Candidates come from a set of 11 crystals that contain copper, and SevenNet-l3i5 calculations in SevenNet 0.13.0 give the density of each in turn until one reaches 7.647 g/cm³, within 0.300 g/cm³.

For all candidates, the mean atomic mass is available beforehand, as listed below.

| candidate | structure | mean atomic mass (u) |
|---|---|---|
| CuPt | P4/mmm | 129.31 |
| Al2Cu3 | R-3m | 48.92 |
| InCuSnO4 | Pmc2_1 | 51.58 |
| NbCu3Se3S | R3m | 69.06 |
| ErYCu2 | Heusler | 95.81 |
| NbCu2BiO6 | R-3 | 52.50 |
| CuF | I4/mmm | 41.27 |
| Zn2CuSnO4 | C2/m | 47.13 |
| LiCu3O2 | R-3m | 38.26 |
| NiCuIrRu | P4mm | 103.88 |
| Al2Cu3Rh3 | R-3m | 69.17 |

Earlier results for crystals that contain copper show that those with a higher mean atomic mass mostly have a higher density. This guides the choice of the next candidate.

1. A calculation on NiCuIrRu opens the search and returns 13.305 g/cm³.
2. To bring the result down toward the target, we choose a lower mean atomic mass: NbCu2BiO6 with 52.50 u, giving 6.671 g/cm³.
3. The result lies below the target. We move to a higher mean atomic mass and take NbCu3Se3S (69.06 u), which yields 5.043 g/cm³.
4. The result for NbCu3Se3S moves away from the target, against the rule of thumb, so the mean atomic mass does not decide the outcome alone. The search continues. Since the value is too low, the next choice is ErYCu2, with a higher mean atomic mass of 95.81 u. The calculation returns 7.709 g/cm³.

The search therefore ends with this crystal as the one sought.